Task: find the pressure that brings the minimum direct gap of Sc2SeO2 (I4/mmm) to 3.19 eV (tolerance 0.01 eV). Method: HSEsol, program: VASP. The crystal structures had been relaxed with PBEsol beforehand. The calculations are restricted to the settings 0, 3, 6 and 9 GPa.

A first calculation at 0 GPa returns 3.11 eV.

The first run used a setting at one end of the range, and its value was too low. Only settings on one side remain, so the next run uses 6 GPa. It gives 3.19 eV. The deviation from the target 3.19 eV is within the tolerance. The search ends here.